Which of 10 crystals that contain tin has a mean nearest-neighbour distance of 2.0414 Å, within 0.0300 Å? The mean nearest-neighbour distance is calculated with SevenNet-0 in SevenNet, one candidate at a time.

The mean atomic mass of each candidate is known beforehand. The values are:

\begin{tabular}{lr}
\hline
candidate & mean atomic mass (u) \\
\hline
Mg6InSn (P4/mmm) & 47 \\
Ru2Ge3SnO9 (P4/mmm) & 46 \\
SrAl2SnO6 (I-42m) & 36 \\
HfSnO4 (P-4m2) & 60 \\
NbFe6Sn6 (P6/mmm) & 88 \\
SrCaCo8Sn4 (I422) & 77 \\
Li2MgSnSe3S (Pc) & 53 \\
CsRbSnCl6 (F-43m) & 61 \\
Sc3Cd2AgSn3 (Amm2) & 92 \\
NbSnPb2O6 (P4/mmm) & 72 \\
\hline
\end{tabular}

For crystals that contain tin, earlier results indicate that a higher mean atomic mass mostly goes with a larger mean nearest-neighbour distance. The search uses this relation.

The first candidate is Sc3Cd2AgSn3. Its mean nearest-neighbour distance comes out as 2.8916 Å. Since the value exceeds the target, we turn to a crystal with a lower mean atomic mass, Li2MgSnSe3S (53 u). Its result is 2.4888 Å. The value is too high. Moving to a lower mean atomic mass, we calculate Ru2Ge3SnO9, whose mean atomic mass is 46 u, and obtain 2.0672 Å. The search ends here after three runs: this crystal meets the target.